**Finding a target density among crystals of space group P4/mmm**

Using PBE+D3(BJ) in SIESTA, I calculate the density of 9 crystals of space group P4/mmm one by one until one comes to 2.7 g/cm³, within 0.1 g/cm³. Below is the mean atomic mass of all candidates, known before the search.

```
candidate  mean atomic mass (u)
Sr2InSbO6                  50.8
MgZnO2                     30.4
MgCdO2                     42.2
Li4SO                      12.6
NaLiBr2                    47.4
CaF2                       26.0
Ba2InSbO6                  60.7
Li6IClO2                   23.6
Ba3ZnP2S                   81.6
```

To pick candidates, I rely on what earlier results show for crystals of space group P4/mmm: those with a higher mean atomic mass mostly have a higher density. My first calculation is for Ba2InSbO6, which gives 6.7 g/cm³. Too high. The next candidate should have a lower mean atomic mass, so I pick Li6IClO2 (23.6 u), which gives 3.1 g/cm³. This is too high, so I take a crystal with a lower mean atomic mass next: Li4SO, whose mean atomic mass is 12.6 u. It gives 1.9 g/cm³. At this point I have to report that the search found nothing. From the rule I followed and the results collected, the mean atomic mass of the wanted crystal should lie between 12.6 u and 23.6 u. No candidate still on my list has a mean atomic mass in that range. For comparison, the closest result was Li6IClO2's, 3.1 g/cm³.